Finding the share of Cl replaced by Br that gives CsMgCl3 (R-3m) a wanted lattice parameter a

We look for the share of Cl replaced by Br that brings the lattice parameter a of CsMgCl3 (R-3m) to 7.605 Å, allowing a deviation of 0.020 Å. The runs are r2SCAN calculations carried out in VASP. Here the available settings are 0, 11.1, 55.6, 77.8 and 100 %, and results exist for no others.

A first calculation at 11.1 % yields 7.308 Å.

The value is below the target, but one run alone does not show the direction, so we try 0 % next and obtain 7.267 Å.

Taking the last two runs as points on a straight line puts the target at roughly 92 %. Running at 100 %, as near to that as the settings allow, gives 7.667 Å.

Drawing a straight line through the last two results, we expect the target near 85 %. We therefore run at 77.8 %, the closest available setting, and obtain 7.618 Å.

That is close enough to the target, and the search is complete after four runs.